Our target is a density of states at the Fermi level of 0.55 states/eV per atom, within 0.02 states/eV per atom, among 12 crystals of space group P-3m1. The density of states at the Fermi level is calculated one crystal at a time with PBEsol in the unnamed plane-wave code. For reference, these are the mean nearest-neighbour distances of the candidates from earlier calculations.

| candidate | mean nearest-neighbour distance (Å) |
|---|---|
| Hf4In2BO | 2.474 |
| ZnNiPb2 | 2.628 |
| Ti4In2BO | 2.340 |
| YZn2Si2 | 2.521 |
| ZnNiGe2 | 2.411 |
| V4In2BO | 2.249 |
| Ti4In2CO | 2.310 |
| TlIr2Ge2 | 2.482 |
| Ti4In2SiO | 2.442 |
| YTi2Si2 | 2.606 |
| ZnIn2Ni | 2.521 |
| Cd3SeS2 | 2.725 |

Among crystals of space group P-3m1, a larger mean nearest-neighbour distance mostly goes with a lower density of states at the Fermi level, according to earlier results. That helps us pick the next candidate.

The first candidate, ZnNiGe2, comes out at 0.40 states/eV per atom.

The value is too low. Going to a smaller mean nearest-neighbour distance, the next candidate is Ti4In2CO at 2.310 Å, giving 0.54 states/eV per atom.

That matches 0.55 states/eV per atom within the tolerance, so this crystal is our answer.